Among 12 films that contain cadmium, one with an ionisation energy of 5.903 eV, within 0.050 eV, is sought. Candidates are calculated one at a time with PBE in VASP. For each candidate the mean nearest-neighbour distance is known from earlier calculations and appears in the following table.

```
candidate            crystal structure    film  mean nearest-neighbour distance (Å)
Zn2CdTe3(11-20)                   P3m1   8.9 Å                               2.6665
ZnCd2SeS2(010)                    Imm2   4.1 Å                               2.4095
Zn3Cd2Te3Se2(11-20)                R3m   4.4 Å                               2.5477
MgZnCd2Te4(010)                     Cm  11.5 Å                               2.7360
SrCd2Sb2(11-20)                  P-3m1   4.8 Å                               2.9561
ZnCdTeSe(11-20)                   P3m1   4.3 Å                               2.5174
Cd2AsCl(11-20)                    P3m1   6.7 Å                               2.5925
Cd3Se2S(100)                      Imm2   8.6 Å                               2.5614
Zn4CdTeS4(010)                     R3m   4.0 Å                               2.3257
CdSnBiP(11-20)                     R3m   8.9 Å                               2.6210
HgCdSe2(11-20)                    P3m1   8.8 Å                               2.6369
MgCd4Se5(11-20)                    R3m   6.5 Å                               2.6085
```

In films that contain cadmium, as earlier results show, the ionisation energy mostly falls as the mean nearest-neighbour distance rises, being lower where the mean nearest-neighbour distance is larger, and the choice follows this.

The first candidate is HgCdSe2(11-20), with an ionisation energy of 5.658 eV. This result is too low, so a crystal with a smaller mean nearest-neighbour distance is taken next: Zn3Cd2Te3Se2(11-20), with a mean nearest-neighbour distance of 2.5477 Å. It gives 5.584 eV. Contrary to the rule of thumb, Zn3Cd2Te3Se2(11-20) lies further from the target, which shows that the mean nearest-neighbour distance does not decide alone. The search continues. Since the result is too low, ZnCd2SeS2(010) is taken next, with its smaller mean nearest-neighbour distance of 2.4095 Å. It gives 5.559 eV. Against expectation from the mean nearest-neighbour distance, the result for ZnCd2SeS2(010) lies further from the target. Further candidates follow. Since the result is too low, Zn4CdTeS4(010) is taken next, with its smaller mean nearest-neighbour distance of 2.3257 Å. It gives 5.902 eV. With this value inside the tolerance, the search is complete after four runs.